Finding a wanted minimum direct gap among crystals that contain silicon

The aim is to find, among 11 crystals that contain silicon, a crystal whose minimum direct gap is 0.542 eV within 0.100 eV. We use r2SCAN+rVV10 in VASP and calculate one candidate at a time. Earlier calculations give the mean nearest-neighbour distance for every candidate, as listed here.

```
candidate,structure,mean nearest-neighbour distance (Å)
Si2SnO6,C2,1.65
SiGe7,Cm,2.43
SiS2,Ibam,2.13
SiH,P-3m1,1.49
Si11C,C2,2.16
SiGe2SnO8,Immm,1.84
SiGe3,P-3m1,2.41
NbCoSi,half-Heusler,2.42
OsSi,P2_13,2.38
SiC,Imm2,1.75
Si3N4,P6_3/m,1.73
```

Among crystals that contain silicon, a larger mean nearest-neighbour distance has in earlier results mostly gone with a smaller minimum direct gap, and we use this to pick the next candidate. For Si2SnO6, the first candidate, the minimum direct gap is 4.241 eV. This is too high, so we go to a crystal with a larger mean nearest-neighbour distance: SiGe7, whose mean nearest-neighbour distance is 2.43 Å. It gives 0.219 eV. From the last two results, a linear estimate suggests a mean nearest-neighbour distance of about 2.37 Å. We take OsSi, the nearest remaining crystal at 2.38 Å, and get 0.676 eV. Since the value is too high, we move to SiGe3, which has a larger mean nearest-neighbour distance (2.41 Å). The result is 0.572 eV. So this is the crystal that matches the target of 0.542 eV, and the search ends.